## Density of crystals that contain iodine: screening for a target value

A crystal with a density of 7.63 g/cm³ (tolerance 0.09 g/cm³) is sought among 9 crystals that contain iodine. Each candidate is calculated in turn, using PET-MAD-S 1.6 in UPET 0.3.1.

The mean atomic mass, already known, is listed for each candidate:

```
candidate          mean atomic mass (u)
Cs2PtI3F3 (Fmm2)                    100
Na2IF (R-3m)                         48
NaLiICl (P4/mmm)                     48
SrTlI3 (Cmcm)                       135
NaCuAg2I4 (P-42m)                   101
Cd2As3I (C2/c)                       96
Hg2As3I (C2/c)                      125
Li6MgI8 (Fm-3m)                      72
Zn2As3I (C2/c)                       80
```

Earlier results for crystals that contain iodine show that those with a higher mean atomic mass mostly have a higher density. This trend, which holds for crystals that contain iodine, was used to guide the choice. Starting with Cd2As3I, a density of 5.88 g/cm³ is obtained. This is too low, so a crystal with a higher mean atomic mass is taken next: Hg2As3I, with 125 u. It gives 7.59 g/cm³. With this result the search ends, since this crystal is the one being looked for.